Setting the volume per atom of NbC (rock salt) through the choice of biaxial strain in the (001) plane

The aim is the biaxial strain in the (001) plane that brings the volume per atom of NbC (rock salt) to 11.15 Å³, within 0.04 Å³. Calculations with PBEsol in SIESTA answer this. Computations were restricted to 0, +1, +2 and +3 %.

A first run at +1 % gives 11.26 Å³. 0 % is chosen next because the value is too high and stretching a crystal usually gives it more volume. It gives 11.08 Å³. The search ends without a match: 0 % and +1 % are adjacent settings whose results bracket 11.15 Å³, but both lie outside the tolerance. 0 % comes closest, at 11.08 Å³, and a straight line between the two results meets the target near +0.4 %.